Calculations with PBE in CP2K 2026.2 were made for one candidate after another, to find among 12 crystals that contain tin one with a Young's modulus of 128.21 GPa within 7.00 GPa. The volume per atom of each candidate was known from earlier calculations and is listed in the table below.

| candidate | structure | volume per atom (Å³) |
|---|---|---|
| SnC | zinc blende | 16.78 |
| Ag3Sn | Cu3Au type | 19.78 |
| SnO2 | Pa-3 | 11.79 |
| SnPb3 | R3m | 42.31 |
| Si6Ge5Sn | P31m | 23.01 |
| SnO2 | P4_2/mnm | 12.80 |
| SnPbSeS | R3m | 27.76 |
| Si3GeSn2 | Imm2 | 25.91 |
| SnSiO4 | I-4m2 | 11.60 |
| SnPb3Te4 | P4/mmm | 35.09 |
| Si6GeSn5 | P31m | 27.05 |
| SiSnC2 | P3m1 | 13.50 |

Among crystals that contain tin, a larger volume per atom had mostly gone with a lower Young's modulus in earlier results, and the candidates were chosen accordingly.

The search started with Si3GeSn2, for which the result was 101.08 GPa. This was too low, so a crystal with a smaller volume per atom came next: Si6Ge5Sn, with 23.01 Å³. It gave 125.04 GPa. This was the crystal that had been looked for, and the search ended.